Among 11 crystals that contain selenium, we look for one with a density of 3.9 g/cm³, within 0.2 g/cm³, calculating each candidate separately with PET-OMAD-S in UPET 0.3.1.

Each candidate is listed here with its mean atomic mass, which needs no new calculation.

```
candidate           mean atomic mass (u)
TlBiTeSe (R3m)                     155.0
Al2Se3 (R3)                         58.2
GaInSeS (Pm)                        73.9
CdHgTeSe (P3m1)                    129.9
MgCd2SeS2 (Imm2)                    65.4
Sc4SeS3 (Pm-3m)                     44.4
CdCu2SnSe4 (I-42m)                  84.3
Al8TeSe3O8 (C2/m)                   35.4
Cd2SeS (P4/mmm)                     84.0
ZnPb2TeSe2 (Immm)                  127.6
Na2BiSbSeS3 (Imm2)                  69.0
```

For crystals that contain selenium, earlier results suggest that the mean atomic mass and the density tend to rise together. Candidates with a higher mean atomic mass are therefore expected to have a higher density. The first candidate is Sc4SeS3, and its density comes out as 4.2 g/cm³. This is too high, so a crystal with a lower mean atomic mass is tried next: Al8TeSe3O8, whose mean atomic mass is 35.4 u. It gives 3.8 g/cm³. That matches the target of 3.9 g/cm³, so this is the crystal that was sought.